### Selecting from crystals of space group P6_3/mmc by band gap

Which of 8 crystals of space group P6_3/mmc has a band gap of 4.6 eV, within 0.1 eV? We calculate the band gap for one candidate at a time, with PBE0 in VASP 6.6.1. The geometries are those relaxed with r2SCAN, not with the method used for the values.

Each candidate comes with a known mean atomic mass, listed below.

| candidate | mean atomic mass (u) |
|---|---|
| ScInCd2O5 | 52 |
| YInCd2O5 | 57 |
| Mg2ZnO3 | 27 |
| BaPdS3 | 68 |
| Rb3Cr2Cl9 | 49 |
| Rb3Mo2Cl9 | 55 |
| LiAlS2 | 25 |
| Rb3W2Cl9 | 67 |

Among crystals of space group P6_3/mmc, a higher mean atomic mass mostly goes with a smaller band gap, as earlier results show. This guides our next pick.

Candidate one is YInCd2O5. The calculation gives 3.1 eV.

The result lies below the target. The next candidate needs a lower mean atomic mass. We take Mg2ZnO3 (27 u) and get 4.6 eV.

The answer is Mg2ZnO3. It gives 4.6 eV, after two runs in total.